The band gap of CsInO2 (P6_3/mmc) is to be brought to 2.17 eV, with a tolerance of 0.04 eV, by varying the pressure. All values are obtained from PBEsol calculations in VASP 6.6.1. Calculations can be carried out at the following settings only: 0, 4, 8 and 16 GPa.

The first run, at 0 GPa, gives 2.10 eV. The first run is made at an extreme setting and yields a value that is too low. The remaining settings all lie on one side of it, so 4 GPa is chosen next. The result is 2.28 eV. Between 0 GPa and 4 GPa, which are neighbours among the available settings, the result passes through 2.17 eV. Neither value is within the tolerance, however. The setting 0 GPa comes closest, giving 2.10 eV. If a straight line is drawn between the two results, the target is met at about 1.6 GPa.